Search over pressure for a wanted minimum direct gap of MgCdTe2 (P3m1)

The question addressed is which pressure gives MgCdTe2 (P3m1) a minimum direct gap of 1.764 eV to within 0.020 eV. The answer comes from a series of PBEsol calculations in FLEUR. Runs are possible only at the following settings: 0, 2, 4 and 8 GPa.

At 0 GPa, the starting point, the result is 1.283 eV. With the starting setting at the edge of what is available and its result below the target, the search can only proceed in one direction. It moves to 4 GPa, where the calculation returns 1.555 eV. A straight line through the last two runs reaches the target at about 7.1 GPa. The nearest available setting is 8 GPa, which gives 1.759 eV. Since the result falls inside the tolerance, the search is complete after three runs.